Target: a volume per atom of 21.32 Å³, with a tolerance of 0.60 Å³. Candidates: 14 crystals that contain tin. Each is calculated in turn with PBE in VASP 6.6.1.

For each candidate, the mean atomic mass is known in advance:

\begin{tabular}{lr}
\hline
candidate & mean atomic mass (u) \\
\hline
GeSn2 (I4/mcm) & 103.35 \\
Sn5H (P-6m2) & 99.09 \\
Zn2SnN3 (R-3m) & 48.58 \\
SiSn4 (F-43m) & 100.58 \\
Ge2Sn (Fmmm) & 87.99 \\
Mg3SnO (Pm-3m) & 41.52 \\
Cu5SnO2 (P-3m1) & 58.55 \\
SnAs3 (Cu3Au type) & 85.87 \\
Si3Sn4 (Cmmm) & 79.87 \\
SiSn5 (P-62m) & 103.61 \\
Cu3Sn2 (R-3m) & 85.61 \\
MoSn3 (P6\_3/mmc) & 113.02 \\
SnPb3S4 (Pm-3m) & 108.57 \\
SnTe5 (F-43m) & 126.12 \\
\hline
\end{tabular}

For crystals that contain tin, earlier results show that the volume per atom is mostly larger where the mean atomic mass is higher. We let this guide the search.

Candidate one: Cu3Sn2. Result: 24.21 Å³.

That result is too high, so a crystal with a lower mean atomic mass comes next: Si3Sn4, whose mean atomic mass is 79.87 u. It gives 25.14 Å³.

This step, to Si3Sn4, went against the expected trend and away from the target. So the mean atomic mass is only part of the picture, and the search continues. Since the result is too high, the next candidate should have a lower mean atomic mass. We take Zn2SnN3 (48.58 u) and get 21.03 Å³.

The value is within the tolerance, so the search ends with this crystal after three runs.